This page records a search for the share of In replaced by Al that brings the Young's modulus of ScIn3O6 (R3) to 260 GPa (tolerance 6 GPa), using PBEsol as implemented in the unnamed plane-wave code. Runs can be carried out at 0, 33.3, 66.7 and 100 % and at no other settings.

The first run, at 0 %, gives 177 GPa.

With the first run at the outermost setting and its value too low, only settings on the opposite side are left to consider. The next run, at 66.7 %, gives 257 GPa. This value meets the target within the tolerance, and the search is therefore complete.